The band gap across crystals of space group I-4 and the search for a match

Our target is a band gap of 4.15 eV, within 0.10 eV, among 11 crystals of space group I-4. Candidates are calculated one at a time with DD-RSH-CAM in VASP 6.6.1. Before the calculations reported here, each structure was relaxed with r2SCAN.

We start from the mean atomic mass, known in advance for all candidates:

\begin{tabular}{lr}
\hline
candidate & mean atomic mass (u) \\
\hline
AlGaAg2S4 & 55.1 \\
MgCdSi2P4 & 39.6 \\
AlGaAu2S4 & 77.4 \\
Li2CuPS4 & 29.6 \\
AlGaTe5 & 105.0 \\
YScV2O8 & 30.3 \\
CuAu2PS4 & 77.1 \\
Cu2ZnSnS4 & 54.9 \\
MgZnAlCuTe4 & 86.3 \\
CuAg2PS4 & 54.8 \\
Na2AlGaS4 & 33.9 \\
\hline
\end{tabular}

For crystals of space group I-4, earlier results indicate that the band gap is mostly smaller where the mean atomic mass is higher. We rely on this when choosing candidates.

Calculating MgZnAlCuTe4 first, we find a band gap of 2.68 eV. To bring the result up, we pick a crystal with a lower mean atomic mass, namely AlGaAg2S4 (55.1 u), and obtain 3.32 eV. The value lies below the target, so we move to MgCdSi2P4, whose lower mean atomic mass of 39.6 u should help. It gives 2.18 eV. The rule of thumb fails for MgCdSi2P4, whose result moved away from the target. The mean atomic mass is clearly not all that counts, but we keep going. Since the value is too low, the next candidate should have a lower mean atomic mass. We chose Li2CuPS4, with 29.6 u, and found 4.19 eV. That result lies within the tolerance, which makes this crystal the one sought. The search took four runs in total.